Which of 13 crystals of space group P1 has a formation energy of -1.786 eV/atom, within 0.100 eV/atom? To find out, I calculated the formation energy for one candidate at a time. I used MACE-MPA-0 in MACE 0.3.16.

For each candidate, the volume per atom is already known from earlier work. The table shows these values.

```
candidate    volume per atom (Å³)
SiO2                        17.54
Mg3ZnCd2O6                  13.71
TiGe3As4O2                  23.46
Sc2AlIn3N6                  14.55
Si3GeC2S2O2                 16.63
LuScSiGeO7                  12.74
SiGe3O8                     19.18
SiGeSnO6                    15.26
BPSO3                       13.31
AlInSO2                     16.64
ZrHf2SnO8                   12.03
Si22SnC                     20.06
Ni2PdSn4                    19.31
```

We use a trend to guide the search. For crystals of space group P1, earlier results link a larger volume per atom to a higher formation energy in most cases.

For the first run, I chose TiGe3As4O2. Its calculated formation energy is -0.600 eV/atom. Since the value is too high, the search moves to a smaller volume per atom. The next candidate is Si22SnC, with 20.06 Å³. It gives 0.080 eV/atom. For Si22SnC, the value went further from the target. This does not fit the rule of thumb. The volume per atom alone does not decide the result. I continued the search. Since the value is too high, the search moves to a smaller volume per atom. The next candidate is Sc2AlIn3N6, with 14.55 Å³. It gives -0.756 eV/atom. The value lies above the target. A crystal with a smaller volume per atom is therefore next. This is ZrHf2SnO8, at 12.03 Å³. The result is -3.165 eV/atom. From the last two results, a straight line points to a volume per atom near 13.47 Å³. Among those left, BPSO3 has the closest value, 13.31 Å³. The calculation gives -1.825 eV/atom. The result lies within the tolerance. This crystal is the answer, found after five runs.